# Screening crystals that contain zinc for minimum direct gap

Calculations with HSE06 in VASP 6.6.1, carried out for one candidate at a time, are used to find which of 11 crystals that contain zinc has a minimum direct gap of 1.307 eV within 0.090 eV. Before these calculations, the structures had been relaxed using PBEsol. The mean atomic mass of each candidate is already known and is listed below.

```
candidate   structure  mean atomic mass (u)
MgZnSeS           R3m                 50.18
CaZn2CdO4        Amm2                 43.41
ZnHg3Se2S2       P3m1                111.15
ZnCr2O4      I4_1/amd                 33.34
ZnHgSeS          Pmm2                 94.25
ZnTe           P6_422                 96.49
ZnTe2O5          Pbcn                 50.07
ZnS         NiAs type                 48.72
MgZn3CdSe5        R3m                 72.77
Zn3CdTe4        P-43m                102.37
ZnCd3Se4         P3m1                 89.81
```

Among crystals that contain zinc, a higher mean atomic mass has in earlier results mostly gone together with a smaller minimum direct gap, and the selection follows this relation.

The first candidate is ZnHg3Se2S2, with a minimum direct gap of 0.440 eV.

Since the result is too low, ZnCd3Se4 is chosen next for its lower mean atomic mass (89.81 u). Its calculation yields 1.711 eV.

A linear estimate from the last two results puts the target near a mean atomic mass of 96.59 u. The nearest remaining candidate is ZnTe, at 96.49 u, which yields 1.342 eV.

This crystal thus meets the target of 1.307 eV within the tolerance and ends the search after three runs.